The maximum zone-centre phonon frequency without LO shift of Be2PtRu (P4/mmm) should come to 525.37 cm⁻¹, within 1.00 cm⁻¹. Runs with PBEsol in VASP 6.6.1 search for the pressure that gives it. Settings are limited to 0, 2, 4, 6 and 8 GPa.

Starting at 2 GPa gives 512.26 cm⁻¹. Too low. One run gives no direction, so the second is at 4 GPa, giving 519.25 cm⁻¹.

A straight line through the last two runs reaches the target at about 5.8 GPa. The nearest available setting, 6 GPa, gives 525.95 cm⁻¹. The result is within tolerance, which ends the search after three runs.